Question: what biaxial strain in the (001) plane gives FeS2 (Pnnm) a minimum direct gap of 1.18 eV, within 0.02 eV? The runs below use WC as implemented in Elk. The crystal structures were relaxed beforehand with LDA. The settings I can compute are limited to -1, 0, +1 and +2 %.

My first run is at 0 %. It gives 1.31 eV. This is too high. A single run does not tell me the direction, so I add a run at +1 % and get 1.23 eV. A straight line through the last two runs reaches the target at about +1.6 %. The nearest available setting is +2 %, which gives 1.14 eV. Outcome: no suitable setting. +1 % and +2 % are neighbouring settings whose results enclose 1.18 eV, but each misses the tolerance. Best of the two is +2 % (1.14 eV). By linear interpolation the target would be met at about +1.6 %.